### Target elastic constant C12 among crystals with the Heusler structure

Calculations with PBE in VASP are made one candidate at a time to find which of 9 crystals with the Heusler structure has an elastic constant C12 of 20.90 GPa, within 5.00 GPa. The table lists the mean nearest-neighbour distance of the candidates, as obtained in earlier calculations.

```
candidate,mean nearest-neighbour distance (Å)
Li2TlAg,2.86
AlRu2Mo,2.65
TiCu2Ag,2.66
FeRu2Pb,2.73
ScAg2Au,2.89
Li2LaSn,3.04
CuAg2Sn,2.87
LiMg2Zn,2.87
MgCd2Ag,2.97
```

In earlier results for crystals with the Heusler structure, the elastic constant C12 is mostly lower when the mean nearest-neighbour distance is larger. This relation is used to select the next candidate. For CuAg2Sn, the first candidate, the elastic constant C12 comes out as 85.64 GPa. This is above the target, so the next candidate has a larger mean nearest-neighbour distance: Li2LaSn, with a mean nearest-neighbour distance of 3.04 Å. It gives 21.98 GPa. The target of 20.90 GPa is met by Li2LaSn, at 21.98 GPa. The search took two runs.